# Finding the biaxial strain in the (001) plane that gives ZrSnPb2O6 (Pmm2) a chosen minimum direct gap

For ZrSnPb2O6 (Pmm2), the task is to find the biaxial strain in the (001) plane at which the minimum direct gap equals 2.768 eV to within 0.006 eV. The runs below are AM05 calculations done in VASP. Note the two steps: the structures were relaxed with HSE06, and the properties were calculated afterwards with a different method. The set of allowed settings is limited to -1, 0, +1 and +2 %.

As a starting point, we take 0 %. The result is 2.809 eV.

That is too high. To find out which way to move, a second run at −1 % is needed. It gives 2.842 eV.

From the last two runs, a linear estimate gives about +1.2 %. The run at +1 %, the nearest setting available, yields 2.769 eV.

That is close enough to 2.768 eV, and no further runs are needed.